## Search of crystals that contain zinc for a wanted band gap

A crystal with a band gap of 0.741 eV, within 0.030 eV, was sought among 9 crystals that contain zinc. The band gap was calculated for one candidate after another with PW91 in ABINIT.

From earlier calculations, the following values of volume per atom are available for the candidates:

| candidate | structure | volume per atom (Å³) |
|---|---|---|
| ZnO | rock salt | 10.1 |
| ZnCd3O4 | P-43m | 15.5 |
| ZnO | wurtzite | 12.2 |
| Zn2TeSe | P-4m2 | 26.4 |
| Zn2TeSe | P3m1 | 26.5 |
| ZnCdTe2 | R3m | 32.7 |
| ZnHgSe2 | R3m | 26.9 |
| ZnCdSe2 | R3m | 26.5 |
| HgZnTe2 | R3m | 33.0 |

The candidates were chosen with the help of earlier results for crystals that contain zinc, in which a larger volume per atom mostly goes together with a smaller band gap.

The search was started with ZnCd3O4, which gave 0.000 eV. Too low a result was obtained, and the next candidate, ZnO (rock salt), was picked for its smaller volume per atom of 10.1 Å³. Its result is 0.798 eV. A linear estimate from the last two results places the target at a volume per atom of about 10.5 Å³. The nearest remaining candidate is ZnO (wurtzite), at 12.2 Å³, which gave 0.757 eV. The target of 0.741 eV is met within the tolerance, so this crystal is the one that was sought.